Aim: find the share of Mo replaced by W at which Mo (bcc) has a mean nearest-neighbour distance of 2.7281 Å, within 0.0010 Å. Method: PBEsol, run in VASP 6.6.1. The available settings are 0, 25, 50, 75 and 100 %, and no others.

The search begins at 0 %, which gives 2.7121 Å. 50 % comes next and gives 2.7218 Å. The opening run, made at the end of the range, came out too low, which left only one direction to search.

Drawing a straight line through the last two results puts the target near 82 %. At 75 %, the nearest available, the value is 2.7279 Å. The result is within the tolerance. The search is complete after three runs.